**Finding the biaxial strain in the (0001) plane that gives GaFe3Bi (R-3m) a desired in-plane stress**

The question here is at which biaxial strain in the (0001) plane the in-plane stress of GaFe3Bi (R-3m) reaches -3.77 GPa, within 0.30 GPa. Calculations with PBE in GPAW 26.7.0 are used to answer it. Calculations are available only at the following settings: -1.6, -0.8, +0.8 and +1.6 %.

The search opens with a run at +1.6 %, which gives 2.79 GPa. The value so far is too high. Since more stretching needs more tensile stress, the next setting to try is -0.8 %, which gives -1.76 GPa. A straight line through the last two runs reaches the target at about -1.86 %. The nearest available setting is -1.6 %, which gives -3.85 GPa. This is within the tolerance, so the search ends here after three runs.